We want to find the pressure at which YC2 (I4/mmm) has a Fermi velocity of 10.04 ×10⁵ m/s, within 0.05 ×10⁵ m/s. The runs are done with r2SCAN+SOC, using the unnamed code. It is worth stating the constraint explicitly: the only settings available for runs are 0, 3, 6 and 12 GPa.

At 0 GPa, the starting point, the result is 9.61 ×10⁵ m/s. The first run used a setting at one end of the available range, and its value came out too low. Only settings on one side remain, so the next run uses 3 GPa. It gives 9.77 ×10⁵ m/s. From a linear estimate based on the last two runs, the target should lie near 8.1 GPa. The run at 6 GPa, as close as the settings allow, gives 9.93 ×10⁵ m/s. That moved toward the target without reaching it. The next run is further on, at 12 GPa, and gives 10.20 ×10⁵ m/s. So the search stops short. The results for 6 GPa and 12 GPa, which are adjacent settings, bracket the target of 10.04 ×10⁵ m/s, but neither is close enough. Of the two, 6 GPa comes nearer, at 9.93 ×10⁵ m/s. Drawing a straight line between them, the target would be reached at about 8.4 GPa.